Starting from 11 crystals of space group P6_3/mmc that contain gold, candidates were calculated one by one with PET-OMAD-S in UPET to find one with an elastic constant C33 of 160.96 GPa, within 10.00 GPa. The volume per atom of each candidate was known from earlier calculations and is listed below.

| candidate | volume per atom (Å³) |
|---|---|
| Au | 16.9 |
| KAuTe | 30.8 |
| BaAuSb | 30.1 |
| BaAuAs | 26.7 |
| GaAuO2 | 11.9 |
| SrAuSb | 27.2 |
| YAuO2 | 16.1 |
| InAu2 | 18.7 |
| MgAlAu2 | 17.6 |
| RbAuTe | 33.0 |
| InAuO2 | 14.6 |

The choice of the next candidate was guided by earlier results for crystals of space group P6_3/mmc that contain gold: in these, a larger volume per atom was mostly found together with a lower elastic constant C33.

The first candidate was GaAuO2, with an elastic constant C33 of 436.64 GPa. This was too high, so a crystal with a larger volume per atom came next: BaAuAs, with a volume per atom of 26.7 Å³. It gave 69.40 GPa. Since the value was too low, InAu2 was calculated next, as its volume per atom of 18.7 Å³ was smaller. The result was 165.16 GPa. This crystal met the target of 160.96 GPa and was therefore the one sought.